Which of 8 crystals of space group Pc has a volume per atom of 14.41 Å³, within 0.10 Å³? Each candidate is calculated in turn. The calculations use r2SCAN in the unnamed code.

Each candidate's mean atomic mass is given in the following table.

| candidate | mean atomic mass (u) |
|---|---|
| TaBiP4O10 | 42 |
| TaSbP4O10 | 37 |
| Cd2Sn2AsP3 | 79 |
| SnSiO4 | 35 |
| Nb2AsP | 73 |
| TaAsP4O10 | 34 |
| AlGaGeO5 | 31 |
| Y3InO6 | 48 |

Earlier results cover crystals of space group Pc. In them, a larger volume per atom usually accompanies a higher mean atomic mass. That trend guides which candidate comes next. First candidate: SnSiO4. The calculation gives 16.46 Å³. Too high. The next pick is AlGaGeO5, whose mean atomic mass is lower, at 31 u. The result is 11.78 Å³. A straight line through the last two results puts the target at a mean atomic mass of about 33 u. Of the remaining candidates, TaAsP4O10 comes nearest, at 34 u. It gives 14.37 Å³. This crystal is the one sought. The search ends.